Calculations with vdW-DF-cx (SIESTA) are used to find the biaxial strain in the (010) plane that brings the mean nearest-neighbour distance of Zn2SeS (Pmn2_1) to 2.3919 Å, within 0.0007 Å. Calculations are available only at the following settings: -0.8, 0, +0.8 and +1.6 %.

An initial run at 0 % gives 2.3821 Å. The current value is too low. Since stretching a crystal usually moves its atoms apart, the next run uses +0.8 % and gives 2.3864 Å. A straight line through the last two runs reaches the target at about +1.82 %. The nearest available setting, +1.6 %, gives 2.3917 Å. As this is within tolerance of the target value, no further runs are needed.